Finding a crystal with a chosen minimum direct gap among crystals that contain germanium

In this example we had 13 crystals that contain germanium and wanted to find one with a minimum direct gap of 1.0 eV, within 0.1 eV. We calculated the minimum direct gap with PBEsol in VASP, one candidate at a time. The mean nearest-neighbour distance of each candidate was already known from earlier calculations. We listed these values in the table below.

```
candidate    structure  mean nearest-neighbour distance (Å)
Ti2SiGeN4O2         P1                                 1.75
MgGeAsN           P3m1                                 2.05
Si5Ge7              Pm                                 2.39
HfSiGe2O8         P2/m                                 1.87
HfSi2GeO8          I-4                                 1.72
Zr2HfGeO8         C222                                 1.98
Ge3SnTe4          C2/m                                 2.96
Mg2SiGeN4          I-4                                 1.85
HfSi4GeN8          I-4                                 1.77
NaTlGeF6         F-43m                                 2.00
ZnCu2GeS4       Pmn2_1                                 2.26
Ag4SiGeS6           P1                                 2.26
CsKGe2Cl6       P4/mmm                                 2.80
```

Among crystals that contain germanium, a larger mean nearest-neighbour distance had mostly gone together with a smaller minimum direct gap in earlier results. This pattern helped us decide which candidate to try.

We began with NaTlGeF6 and obtained a minimum direct gap of 5.2 eV. This was too high, so next we chose a crystal with a larger mean nearest-neighbour distance: Ge3SnTe4, whose mean nearest-neighbour distance is 2.96 Å. It gave 0.2 eV. The last two results defined a straight line, which met the target at a mean nearest-neighbour distance of about 2.81 Å. We chose CsKGe2Cl6 (2.80 Å) as the closest match and obtained 0.5 eV. From a linear estimate through the last two points, the target lay near a mean nearest-neighbour distance of 2.53 Å. The nearest candidate left was Si5Ge7, with 2.39 Å. Its result was 0.4 eV. The result for Si5Ge7 moved away from the target, against the rule of thumb. So the mean nearest-neighbour distance was not all that mattered. We continued the search. Since the value was too low, the next candidate needed a smaller mean nearest-neighbour distance. We took ZnCu2GeS4 (2.26 Å), which gave 0.6 eV. Too low. We moved to a crystal with a smaller mean nearest-neighbour distance and chose MgGeAsN, at 2.05 Å. Its result was 1.0 eV. This crystal met the target of 1.0 eV within the tolerance, so we stopped.